Which of 10 single layers that contain phosphorus has an electron affinity of 2.7 eV, within 0.1 eV? The electron affinity is calculated for one candidate at a time with r2SCAN in GPAW.

Earlier calculations provide the band gap for every candidate, as shown in the following table.

| candidate | band gap (eV) |
|---|---|
| AlP | 2.8 |
| Cr2AsPS8 | 0.9 |
| SnPHO3 | 4.6 |
| Sb2AsPSe8 | 0.7 |
| SbPO4 | 5.0 |
| GaP | 1.8 |
| Sb2AsPS8 | 1.2 |
| BP | 1.1 |
| Ga3P2N | 1.5 |
| CrPS4 | 1.4 |

For single layers that contain phosphorus, earlier results indicate that the electron affinity is mostly smaller where the band gap is larger. The search uses this to decide which candidate to try. Starting with CrPS4, the calculated electron affinity is 4.7 eV. The last result exceeds the target, so AlP is calculated next, with a larger band gap of 2.8 eV. It gives 2.7 eV. The search is complete after two runs, because this crystal matches the target within the tolerance.